Sought: the biaxial strain in the (0001) plane at which Si3SnC4 (P3m1) has a band gap of 2.00 eV, within 0.02 eV. Calculated with HSE06@PBE in GPAW 26.7.0. Before these calculations, each structure was relaxed with PBE. The settings open to calculation are 0, +0.75, +1.5 and +2.25 %, and no others.

A first run at +0.75 % yields 2.04 eV. The result lies above the target, and a single run gives no direction. The run at +2.25 % gives 2.18 eV.

By a straight line through the last two runs, the target lies near +0.32 %. At 0 %, the nearest available setting, the result is 1.95 eV. No available setting gives 2.00 eV within the tolerance. It falls between the results for 0 % and +0.75 %, and the closer of these is +0.75 %, with 2.04 eV. Linear interpolation suggests about +0.42 %.